**Which of the crystals of space group Cm that contain phosphorus has the wanted lattice parameter c**

This entry searches 11 crystals of space group Cm that contain phosphorus for one whose lattice parameter c is 6.2696 Å to within 0.0700 Å. Candidates are calculated one after another with HSE06, using the unnamed code.

Already known for all of them, the mean atomic mass is shown in the following table.

| candidate | mean atomic mass (u) |
|---|---|
| Al2B4Sb2As3P | 49.71 |
| B4As3P | 37.37 |
| B4AsP3 | 26.39 |
| Ga3BP3N | 40.86 |
| B2AsP | 31.88 |
| Al2B4Sb2AsP3 | 42.38 |
| Al4In2Sb4AsP | 77.54 |
| AlB2SbAsP | 46.04 |
| Zn3In3As2PTe3 | 92.02 |
| Zn3In3AsP2Te3 | 88.36 |
| Al5Ga3As4P4 | 47.98 |

For crystals of space group Cm that contain phosphorus, earlier calculations indicate that where the mean atomic mass is higher, the lattice parameter c is mostly larger as well. This trend steers the search. The crystal Zn3In3As2PTe3 comes first, and its lattice parameter c turns out to be 7.4770 Å. Since the result lies above the target, the next candidate should have a lower mean atomic mass. The crystal Al2B4Sb2As3P, with 49.71 u, gives 6.3522 Å. Following a straight line through the last two results, the target should lie at a mean atomic mass of about 46.60 u. The nearest candidate still available is AlB2SbAsP, with 46.04 u, and it gives 6.3069 Å. The result lies within the allowed deviation from the target, and this crystal ends the search.